Finding a crystal with a set estimated Vickers hardness among crystals that contain phosphorus

The search covers 14 crystals that contain phosphorus. Target: an estimated Vickers hardness of 5.1 GPa, within 0.1 GPa. Each candidate is calculated in turn, with GFN1-xTB in tblite.

The table lists the bulk modulus for each candidate. The values come from earlier calculations.

```
candidate	structure	bulk modulus (GPa)
In5AsP3N	Imm2	64
Ga5SbAs2P2	R3m	61
Al7As6P	R3	68
Al2Ga2SbP3	Pm	69
GaIn4AsP4	R3m	66
B2PN	P3m1	218
Al8AsP7	R3	66
Al4Ga2As5P	P3m1	64
Al4As2PN	I-4	74
AlGa5As4P2	Pmm2	52
Al5InP6	C222	70
Al8GaInP10	Pm	70
AlGa3SbP3	Pmm2	67
Al2GaIn2P5	R3m	70
```

The choice is guided by earlier results for crystals that contain phosphorus. There, a higher bulk modulus usually means a higher estimated Vickers hardness. Candidate one is Ga5SbAs2P2. Result: 4.1 GPa. The result falls short of the target. So the search moves to a higher bulk modulus, picking Al7As6P (68 GPa). The result is 4.4 GPa. Too low. Al4As2PN, with a higher bulk modulus of 74 GPa, comes next. It yields 5.3 GPa. Too high. Al5InP6, with a lower bulk modulus of 70 GPa, comes next. It yields 5.1 GPa. Al5InP6 meets the target with 5.1 GPa. The search took four runs.